The goal is a mean nearest-neighbour distance of 2.5083 Å for Mo4Se7S (P3m1), within 0.0005 Å. We vary the biaxial strain in the (0001) plane and calculate with PBE+D3(BJ) in GPAW. Calculations are available only at -0.5, 0, +0.5 and +1 %.

A first run at 0 % yields 2.5053 Å. The current result is too low. It is known that stretching a crystal usually moves its atoms apart. The search therefore moves to +1 %, which gives 2.5119 Å. A linear estimate from the last two runs gives about +0.45 %. We run at +0.5 %, the closest setting, and obtain 2.5085 Å. The tolerance is met, and the search ends here.

The following table gives every run in sequence.

```
strain (%),mean nearest-neighbour distance (Å)
0,2.5053
1,2.5119
0.5,2.5085
```